### Matching a wanted mean nearest-neighbour distance within a set of crystals of space group P3m1 that contain sulfur

Among 14 crystals of space group P3m1 that contain sulfur, we look for one with a mean nearest-neighbour distance of 2.51 Å, to within 0.02 Å. Calculations use PBEsol in Quantum ESPRESSO 7.5, one candidate per run. For each candidate, the mean atomic mass is known in advance:

```
candidate   mean atomic mass (u)
Cd8Te4SeS3                  99.1
Zn3Hg3Te5S                 122.3
MgZn6HgS8                   54.6
PtTeS                      118.2
Cd6TeSeS4                   84.1
GaAuSO                      78.7
Be3CdSeS3                   39.3
ZnHg3Se2S2                 111.2
CdHg7Te2S6                 122.8
Hg2SeS                     128.1
LiScS2                      29.0
Zn7CdTe2S6                  63.6
CaZn2Cd3S6                  58.4
Hg3Te2S                    148.2
```

Earlier results for crystals of space group P3m1 that contain sulfur show that those with a higher mean atomic mass mostly have a larger mean nearest-neighbour distance. We use this to guide the choice. The first candidate is CaZn2Cd3S6, with a mean nearest-neighbour distance of 2.44 Å. That's too low, so next is a crystal with a higher mean atomic mass: GaAuSO, at 78.7 u. It gives 2.16 Å. Contrary to the rule of thumb, GaAuSO takes us further from the target. The mean atomic mass is clearly not the only factor, and we continue. Because the result is too low, Hg3Te2S is calculated next. Its mean atomic mass of 148.2 u is higher, and it yields 2.68 Å. A straight line through the last two results puts the target at a mean atomic mass of about 125.5 u. Of the remaining candidates, Hg2SeS comes closest, with 128.1 u, and gives 2.58 Å. From the last two results, a linear estimate places the target at a mean atomic mass of about 114.0 u. Among the candidates left, ZnHg3Se2S2 with 111.2 u is nearest. It gives 2.51 Å. The value is within the tolerance, so the search ends with this crystal after five runs.